### Which of the crystals that contain gallium reaches the wanted effective electron mass

Among 12 crystals that contain gallium, the one with an effective electron mass of 0.58 mₑ, within 0.02 mₑ, was sought by calculating one candidate after another with LDA in GPAW. The calculations start from structures that had already been relaxed with PBE+D3(BJ). Known from earlier work, the band gap of each candidate appears in the table below.

```json
[
  {"candidate": "GaAgBr4 (C2/m)", "band gap (eV)": 0.81},
  {"candidate": "Ga3SeS2 (C2/m)", "band gap (eV)": 0.99},
  {"candidate": "AlGa2B3P6 (Amm2)", "band gap (eV)": 0.65},
  {"candidate": "GaInS2 (R3m)", "band gap (eV)": 0.72},
  {"candidate": "LiGaNCl (R3m)", "band gap (eV)": 2.26},
  {"candidate": "GaS (P6_3/mmc)", "band gap (eV)": 1.41},
  {"candidate": "Ga4Se3S (P-6m2)", "band gap (eV)": 0.60},
  {"candidate": "Al3Ga5S8 (P3m1)", "band gap (eV)": 1.13},
  {"candidate": "Ga6In2Se5S3 (P3m1)", "band gap (eV)": 0.57},
  {"candidate": "Ga4N3Cl3 (Cm)", "band gap (eV)": 1.78},
  {"candidate": "GaAuBr4 (C2/m)", "band gap (eV)": 1.43},
  {"candidate": "AlGa3B2N6 (P-6m2)", "band gap (eV)": 1.69}
]
```

The choice of candidates was guided by a trend seen earlier for crystals that contain gallium: where the band gap is larger, the effective electron mass is mostly larger as well.

Ga4Se3S is taken first, and its effective electron mass comes to 0.13 mₑ. Being too low, the result leads to AlGa3B2N6, a candidate with a larger band gap of 1.69 eV. Its calculation gives 0.82 mₑ. Drawing a straight line through the last two points gives a band gap of roughly 1.31 eV for the target, and the nearest remaining candidate, GaS (1.41 eV), yields 0.59 mₑ. This crystal meets the target within the tolerance and ends the search.